A hunt through crystals that contain hydrogen for a target band gap

We are looking for a crystal with a band gap of 4.7 eV, within 0.2 eV, among 10 crystals that contain hydrogen. The band gap of each candidate is calculated with PBE+D3(BJ) in VASP, one by one. From previous calculations, the candidates have these values of volume per atom:

\begin{tabular}{lr}
\hline
candidate & volume per atom (Å³) \\
\hline
NaH (CsCl type) & 12.15 \\
BH8C2N (P-1) & 7.95 \\
HgH4C4N2Cl2 (C2/m) & 13.36 \\
MgH2 (rutile) & 9.76 \\
Zr4HSe8 (P-3m1) & 21.78 \\
PH12C6SN3 (R3m) & 8.87 \\
Sc12H (P1) & 23.11 \\
MgH16Cl2O8 (P1) & 11.33 \\
H2CClF (P2\_1) & 14.07 \\
H7C2SN (Cc) & 9.37 \\
\hline
\end{tabular}

For crystals that contain hydrogen, earlier results show that volume per atom and band gap tend to move in opposite directions: a larger volume per atom mostly means a smaller band gap. We use this to pick the next candidate.

1. Our first calculation, for Zr4HSe8, gives 0.0 eV.
2. The result is below the target, so we turn to a crystal with a smaller volume per atom, namely MgH2 (9.76 Å³), which gives 3.8 eV.
3. The value lies below the target. A crystal with a smaller volume per atom should help, so PH12C6SN3 (8.87 Å³) is next, giving 4.2 eV.
4. Since the value falls short, we look for a smaller volume per atom and choose BH8C2N, with 7.95 Å³. Its result is 5.4 eV.

After four runs, the search comes up empty. Going by the results so far and the rule that guided the search, the crystal we want should have a volume per atom between 7.95 Å³ and 8.87 Å³, yet none of the remaining candidates falls in that window. The closest result was that of PH12C6SN3, at 4.2 eV.